# Finding the biaxial strain in the (001) plane that gives SiGeSn2 (Pmm2) a target mean nearest-neighbour distance

The question is at which biaxial strain in the (001) plane the mean nearest-neighbour distance of SiGeSn2 (Pmm2) reaches 2.5567 Å, within 0.0010 Å. I answered it with PBEsol calculations in VASP. The settings available are -0.75, 0, +0.75 and +1.5 %. No other values can be run.

The first run, at 0 %, gives 2.5493 Å. At this point the result is too low. The physics helps here: stretching a crystal usually moves its atoms apart. So +0.75 % is the sensible next step, and it returns 2.5574 Å.

That meets the target within the tolerance, and the search ends here. An interpolation between the runs puts exactly 2.5567 Å near +0.685 %.